Which share of Se replaced by S gives ZnSe (zinc blende) the wanted density

I looked for the share of Se replaced by S at which the density of ZnSe (zinc blende) comes to 5.3 g/cm³, within 0.1 g/cm³, using Stillinger-Weber in LAMMPS. The setup allows runs at 0, 33.3, 66.7 and 100 % and at no other settings.

I started at 33.3 %, which gives 4.9 g/cm³. Too low. One point does not tell which way to move, so the next run is at 0 % and gives 5.3 g/cm³. That is close enough to 5.3 g/cm³, so no further runs are needed.